Biaxial strain in the (0001) plane and the volume per atom of CuAgCl2 (P3m1)

The question addressed here is at which biaxial strain in the (0001) plane the volume per atom of CuAgCl2 (P3m1) comes to 23.251 Å³, allowing a deviation of 0.060 Å³. Calculations with PBE, run in VASP 6.6.1, are used to answer it. Because runs are possible only at -2.4, -1.2, 0, +1.2 and +2.4 %, any setting outside this list lies beyond what the data set can address.

A first calculation at +2.4 % returns 23.779 Å³. The value so far was too high, and since stretching a crystal usually gives it more volume, the search moved to 0 %, which gave 23.209 Å³. That result lies close enough to the target of 23.251 Å³, and no further runs were needed.